We sought to identify which of 10 crystals of space group Fm-3m that contain molybdenum has a volume per atom of 22.1 Å³, to within 0.4 Å³, by calculating the volume per atom of one candidate at a time with PET-OMat-S in UPET.

The mean atomic mass of every candidate is known in advance and is given in the following table.

\begin{tabular}{lr}
\hline
candidate & mean atomic mass (u) \\
\hline
NbMo3 & 95.19 \\
Ga6Mo & 73.47 \\
Ba2CaMoO6 & 50.67 \\
Sr2MgMoO6 & 39.15 \\
Ba2CoMoO6 & 52.55 \\
WMoO6 & 46.97 \\
Sr2CrMoO6 & 41.92 \\
Cd6Mo & 110.06 \\
Sr2ZnMoO6 & 43.26 \\
CrMoS6 & 42.54 \\
\hline
\end{tabular}

The selection relied on a trend seen in earlier results for crystals of space group Fm-3m that contain molybdenum, in which a higher mean atomic mass usually accompanies a larger volume per atom.

1. The search started with Ba2CoMoO6, yielding 13.7 Å³.
2. Since the value was too low, Cd6Mo was calculated next, its mean atomic mass of 110.06 u being higher. The result was 22.1 Å³.

This crystal thus satisfies the target of 22.1 Å³ and concludes the search.